Which pressure puts the volume per atom of AlGaIn4As6 (Cm) at 26.518 Å³, allowing 0.070 Å³ either way? Runs with r2SCAN in VASP provide the answer. The calculations could be run only at 0, 1, 2, 3 and 4 GPa.

We start at 4 GPa. The result is 25.039 Å³.

The result is too low. Basic physics says that pressure lowers the volume per atom. This makes 2 GPa the sensible next setting. It returns 25.707 Å³.

A straight line through the last two runs reaches the target at about −0.4 GPa. The nearest available setting is 0 GPa, which gives 26.483 Å³.

This result is close enough to the target of 26.518 Å³. The search is over after three runs.